To find the biaxial strain in the (10-10) plane at which the volume per atom of Ru (hcp) is 14.1 Å³, within 0.1 Å³, I ran a series of calculations with EAM in LAMMPS. Runs are possible only at -1.5, -0.75, 0, +0.75 and +1.5 %, so that is the set of settings to choose from.

The first run, at 0 %, gave 13.6 Å³.
Since the value was too low and stretching a crystal usually gives it more volume, the sensible next step was +1.5 %. It gave 14.1 Å³.
Since this lies within the tolerance, the search was complete after two runs.